The question here is at which biaxial strain in the (001) plane the strain normal to the plane of YRe2SiC (Cmcm) reaches -1.066 %, within 0.200 %. We answer it with PBE calculations in GPAW 26.7.0. The available settings are limited to -2, -1, +1 and +2 %.

Our first try is at +2 %, which gives -1.943 %.

Our current value is too low, and a crystal that is stretched in a plane usually gets thinner across it. The search therefore moves to +1 %, which gives -0.976 %.

The result is close enough to the target, so we are done after two runs.

To hit -1.066 % exactly, interpolation between the runs suggests a setting of about +1.09 %.